Finding the strain along [001] under uniaxial stress that gives SnSe (rock salt) the wanted volume per atom

Here we search for the strain along [001] under uniaxial stress at which the volume per atom of SnSe (rock salt) equals 28.113 Å³ to within 0.030 Å³, using PET-OMat-S in UPET. Calculations are only available at the following settings: -1.5, -0.75, 0, +0.75 and +1.5 %.

Our first run is at 0 % and gives 27.768 Å³. So far the result is too low. We know that stretching a crystal usually gives it more volume, and that points the search toward +0.75 %. The run with +0.75 % gave 27.936 Å³. Drawing a straight line through the last two results puts the target at about +1.54 %. We run at +1.5 %, the closest setting available, and get 28.106 Å³. This is close enough to the target of 28.113 Å³, and the search ends after three runs.